We want the biaxial strain in the (010) plane at which HfWO5 (Pmn2_1) has a band gap of 0.875 eV, to within 0.010 eV, and we find it with PBE calculations in VASP. The possible settings are -2, -1, 0, +1 and +2 %. Runs at other values are not an option.

We start at -2 % and get 0.967 eV. The opening run sat at one end of the range of settings, and its value was too high. With only one direction left to explore, we move to -1 %, which produces 0.966 eV. The value is heading toward the target but falls short, so we push on to 0 %, which gives 0.962 eV. That step went the right way but not far enough, so the next run is at +2 %, further on. It gives 0.765 eV. The linear estimate from the last two runs is about +0.9 %. The nearest setting to that is +1 %, and the run there gives 0.870 eV. This meets the target of 0.875 eV within the tolerance, so no further runs are needed. In all, the search took five runs.

Here is the full list of runs, set out in the order in which they were made.

```
strain (%)  band gap (eV)
-2                  0.967
-1                  0.966
0                   0.962
2                   0.765
1                   0.870
```